The aim is to find the biaxial strain in the (001) plane at which Ba4AlSn3 (Pmm2) has a volume per atom of 39.279 Å³ (tolerance 0.100 Å³). Calculations were run with PET-MAD-S 1.6 in UPET. The available settings are limited to 0, +1.2, +2.4 and +3.6 %.

A first calculation at +3.6 % returns 41.121 Å³. It is known that stretching a crystal usually gives it more volume. As the value at this point was too high, +2.4 % was chosen next and returned 40.474 Å³.

A straight line through the last two runs reaches the target at about +0.2 %. The nearest available setting is 0 %, which gives 39.218 Å³. This is within the tolerance of the target, so the search ends here.